Problem: at which strain along [0001] under uniaxial stress does the mean nearest-neighbour distance of AlSb (wurtzite) reach 2.6468 Å, within 0.0010 Å? We answer this with calculations using r2SCAN+D3(BJ) in GPAW 26.7.0. The calculations are limited to the settings -2.25, -1.5, -0.75 and 0 %.

Step 1: run at 0 %. The value is 2.6566 Å. Physics helps here: stretching a crystal usually moves its atoms apart. The current value is too high. So we move to −0.75 %. Its result is 2.6545 Å. The direction is correct. The step was too small, so we try −1.5 %. This gives 2.6465 Å. This lies within the tolerance, so we are done.